Which of these 11 crystals that contain carbon has a Debye temperature of 771 K, within 20 K? I calculated the Debye temperature with MACE-MPA-0 in MACE 0.3.16, one candidate at a time.

The volume per atom of each candidate is already known from earlier calculations, and I list it in the table below.

| candidate | structure | volume per atom (Å³) |
|---|---|---|
| ZnCS3 | R-3c | 17.7 |
| TiNb3C4 | Pm-3m | 11.1 |
| Hf2NbSiC4 | P3m1 | 14.4 |
| Ta4CBr | P4mm | 17.0 |
| Ge2SnC3 | P3m1 | 14.0 |
| VC | rock salt | 9.0 |
| Ta2NbC3 | Pmc2_1 | 12.3 |
| Ti4Nb2CN5 | P-3m1 | 10.0 |
| Si5SnC6 | R3 | 11.4 |
| Zr2HfMoC2N2 | Cm | 12.2 |
| HfTiCN | P3m1 | 11.1 |

In earlier results for crystals that contain carbon, the Debye temperature is mostly lower when the volume per atom is larger. This trend guides the choice.

1. I began with ZnCS3 and got 298 K.
2. Too low. I moved to Ta2NbC3, whose volume per atom is smaller at 12.3 Å³, and got 399 K.
3. Since the result is below the target, I picked VC, with a smaller volume per atom of 9.0 Å³. Its result is 927 K.
4. From a linear estimate over the last two runs, the volume per atom should be about 10.0 Å³. The closest remaining candidate is Ti4Nb2CN5 at 10.0 Å³, which gives 819 K.
5. Since the result is above the target, I picked TiNb3C4, with a larger volume per atom of 11.1 Å³. Its result is 770 K.

This crystal fits the target within the tolerance, and I stopped the search after five runs.